This section concerns the strain along [0001] under uniaxial stress needed for the mean nearest-neighbour distance of HfSiC2 (P3m1) to reach 1.9482 Å, within a tolerance of 0.0006 Å. I ran PBEsol calculations in Quantum ESPRESSO 7.5 at successive settings. Calculations can be carried out only at the following settings: -2, -1, 0, +1 and +2 %.

I started the search at 0 %, which gave 1.9447 Å. The value obtained so far was too low. Since stretching a crystal usually moves its atoms apart, I chose +1 % as the next setting, which gave 1.9481 Å. With this value inside the tolerance, I stopped the search after two runs in total.